We want to find the strain along [0001] under uniaxial stress at which Ga3AlAs4 (P3m1) has a band gap of 0.414 eV, within 0.020 eV. The runs are done with LDA, using VASP. The calculations are limited to a fixed set of settings, namely 0, +1.2, +2.4 and +3.6 %, and no values in between are available.

We begin at +2.4 % and obtain 0.485 eV.

That is too high, and from one run we cannot tell which way to go. So we try +3.6 % as well, which gives 0.370 eV. No setting delivers a result within the tolerance. The target of 0.414 eV is bracketed by the adjacent settings +2.4 % and +3.6 %, but neither one is close enough. We therefore report +3.6 %, with 0.370 eV, as the nearest, and note that a linear estimate puts the target at about +3.1 %.